Here the goal is a density of 12.6 g/cm³, to within 0.4 g/cm³, and the candidates are 14 crystals of three elements. Using PBE in Quantum ESPRESSO, we calculate them one at a time.

The table below gives the mean atomic mass, which is known for all candidates:

| candidate | structure | mean atomic mass (u) |
|---|---|---|
| V4GeS8 | F-43m | 40.99 |
| Hf2SiPb | Pmn2_1 | 148.07 |
| Zr2CoP | P2_1/m | 68.09 |
| NiPtRu2 | P3m1 | 113.98 |
| Pt3Te2Se4 | C2/m | 128.48 |
| Ca3MgF8 | Immm | 24.71 |
| Y2HfO5 | Cmcm | 54.54 |
| Cd2RhW | Heusler | 127.89 |
| MnPbO4 | Cmmm | 54.36 |
| Co2NiRh | P3m1 | 69.87 |
| Nb2CN | P4/nmm | 52.96 |
| Cu2GeO4 | I-42m | 37.67 |
| Mg5ZnO6 | P-4m2 | 23.57 |
| ZrNb2N3 | P-3m1 | 53.18 |

Past results for crystals of three elements point the way, since a higher mean atomic mass in these crystals has mostly come with a higher density.

Our first calculation, for MnPbO4, gives 7.5 g/cm³.

Since the value falls short, we look for a higher mean atomic mass and choose Cd2RhW, with 127.89 u. Its result is 12.3 g/cm³.

So this is the crystal we set out to find, and it took two runs to get there.